Which of 11 crystals that contain antimony has a Young's modulus of 49.42 GPa, within 5.00 GPa? Calculations with PET-OMat-S in UPET answer this, one candidate at a time.

Previous calculations have already established the volume per atom of the candidates, and these values are listed here.

| candidate | structure | volume per atom (Å³) |
|---|---|---|
| CdSnSbP | R3m | 31.280 |
| ZnAlSbTe | R3m | 29.898 |
| SrCuSb | half-Heusler | 26.212 |
| Al3GaSbAs3 | Amm2 | 25.282 |
| Al3InSb3As | R3m | 29.889 |
| Ir7Sb | Fm-3m | 15.139 |
| Ga7SbAs6 | I-4m2 | 24.678 |
| Al4Ga3Sb5As2 | R3m | 28.422 |
| Cs3SbAsBr9 | P3m1 | 39.490 |
| Si3Sb4 | P6_3/m | 32.968 |
| Ba2TaSbO6 | P4/mmm | 15.567 |

Earlier results for crystals that contain antimony show that those with a larger volume per atom mostly have a lower Young's modulus. This guides the choice among the candidates.

The search starts with Al3GaSbAs3, and the result is 88.05 GPa. This is too high, so a crystal with a larger volume per atom comes next: Al3InSb3As, whose volume per atom is 29.889 Å³. It gives 68.00 GPa. The last two results, read as a straight line, place the target at a volume per atom of about 34.158 Å³. This points to Si3Sb4, the nearest of the remaining candidates at 32.968 Å³, which gives 25.81 GPa. A linear estimate through the last two points gives a volume per atom of about 31.245 Å³ for the target. The remaining candidate closest to this is CdSnSbP, with 31.280 Å³, and the calculation gives 43.79 GPa. Taking the last two results as lying on a straight line, one expects the target near a volume per atom of 30.751 Å³. We therefore calculate ZnAlSbTe, whose volume per atom of 29.898 Å³ is the closest left, and obtain 64.61 GPa. With the value of 43.79 GPa for CdSnSbP as the nearest result, the search has reached its end. What has been computed so far, read together with the rule that shaped the search, requires a volume per atom between 29.898 Å³ and 31.280 Å³. Among the candidates still untried, none has a volume per atom in that range.